**Finding the pressure that gives Si3N4 (I-43d) a set band gap**

Task: find the pressure at which the band gap of Si3N4 (I-43d) reaches 5.655 eV within 0.008 eV, using HSE06@PBE calculations in GPAW. Structures: relaxed with PBE before these calculations. Runs are possible only at 0, 5, 10, 15 and 20 GPa.

Start at 10 GPa, which gives 5.601 eV. The value falls short of the target. A second run at 15 GPa, to find the direction, gives 5.629 eV. A straight line through the last two runs reaches the target near 19.6 GPa. The nearest available setting, 20 GPa, gives 5.653 eV. The target of 5.655 eV is met within the tolerance, and the search stops here.